### The pressure at which TiCu (P4/nmm) attains a prescribed volume per atom

For TiCu (P4/nmm), the pressure is to be found at which the volume per atom equals 13.7 Å³ within 0.1 Å³. To this end, a series of calculations is performed in GPAW 26.7.0 with PBE. Runs were possible at 0, 4, 8 and 16 GPa only, and the discussion below is confined to these settings.

As a starting point, the calculation at 0 GPa gives 14.5 Å³. At 8 GPa, the calculation gives 13.7 Å³. This setting was selected because the preceding value was too high and because pressure lowers the volume per atom. With this result, the target of 13.7 Å³ is met within the tolerance, and the search concludes after two runs.